# Target bulk modulus: a search among crystals that contain antimony

Which of these 11 crystals that contain antimony has a bulk modulus of 47.6 GPa, to within 2.0 GPa? We find out by calculating candidates one after another with PET-OMAD-S in UPET 0.3.1.

For each candidate, the mean nearest-neighbour distance from earlier calculations is listed below.

```
candidate      structure  mean nearest-neighbour distance (Å)
In5Sb4P              R3m                                 2.73
Al3Ga2Sb3As2          Cm                                 2.53
Al4SbAs2P          I-42m                                 2.43
TaNb3Sb4            Pmm2                                 2.77
AlIn6Sb7             R3m                                 2.79
BSbAsP               R3m                                 2.14
AlGa3SbAs3            Cm                                 2.47
AlGa2InSb2As2         Pm                                 2.52
GaB2SbAs2           P3m1                                 2.20
Ba3Pd6Sb2AsP3         Cm                                 2.66
Ga3In3Sb5As           Cm                                 2.63
```

Earlier results for crystals that contain antimony show that a larger mean nearest-neighbour distance mostly goes with a lower bulk modulus. We use that to guide the choice.

We start with AlGa2InSb2As2. Its bulk modulus is 53.6 GPa. Since the value is too high, we try Al3Ga2Sb3As2, which has a larger mean nearest-neighbour distance of 2.53 Å. Result: 54.1 GPa. The result for Al3Ga2Sb3As2 goes the opposite way from what the rule of thumb suggests. Clearly more than mean nearest-neighbour distance is at play here. We keep going. Since the value is too high, we try Ga3In3Sb5As, which has a larger mean nearest-neighbour distance of 2.63 Å. Result: 46.5 GPa. This crystal fits the requirement, which wraps up the search after three runs.